**Reaching a target surface energy in AlAu (P2_1/m) by varying the thickness of a film with (010) faces**

The aim is to find the thickness of a film with (010) faces at which the surface energy of AlAu (P2_1/m) reaches 0.91 J/m², within 0.01 J/m². Calculations with PBE in CP2K are used to answer this. Runs can be performed at 3.5, 5.2, 7 and 8.7 Å, and at no settings in between.

At 8.7 Å, the first calculation gives a value of 1.06 J/m². The opening run sat at one end of the available settings, and the value it produced was too high. The remaining candidates all lie on one side, so 5.2 Å comes next. Its result is 1.00 J/m². The last step went in the right direction but not far enough, so the next run is at 3.5 Å, further on. It gives 0.91 J/m². The result lies within the tolerance, and the search is complete after three runs.